## Band gap as a selection criterion for crystals of space group Pm that contain nitrogen

The task is to find, among 14 crystals of space group Pm that contain nitrogen, one with a band gap of 1.1 eV ± 0.1 eV. The candidates are calculated one after another with LAK in VASP 6.6.1. Structural relaxation preceded the calculations and was done with r2SCAN. The search is guided by the mean atomic mass, which is known for all candidates:

```
candidate,mean atomic mass (u)
NbWCN,76
NbMo3C2N2,54
Y2Al3B3N8,25
TaNb3C2N2,64
YScIn2N4,52
AlIn3N4,53
Sc2Al3B3N8,20
ZnAl2SnN4,37
Nb3WC2N2,64
ZnAl2GeN4,31
HfTiCN,63
Ta2WCN2,98
Si5GeN8,23
ZnAl2SiN4,25
```

For crystals of space group Pm that contain nitrogen, earlier results suggest that a higher mean atomic mass usually comes with a smaller band gap, so the choice follows that trend.

The calculation for Sc2Al3B3N8, the first candidate, gives a band gap of 2.8 eV.

The last value is too high. Choosing a higher mean atomic mass leads to YScIn2N4, with a mean atomic mass of 52 u, which gives 1.9 eV.

A straight line through the last two results puts the target at a mean atomic mass of about 80 u. Of the remaining candidates, NbWCN comes nearest (76 u) and gives 0.0 eV.

A linear estimate places the target near a mean atomic mass of 62 u. The next candidate is HfTiCN (63 u), the closest of those remaining, with a result of 0.0 eV.

The last value is too low. Choosing a lower mean atomic mass leads to AlIn3N4, with a mean atomic mass of 53 u, which gives 1.1 eV.

Since this value is within the tolerance of the target, the crystal is the one sought, found after five runs.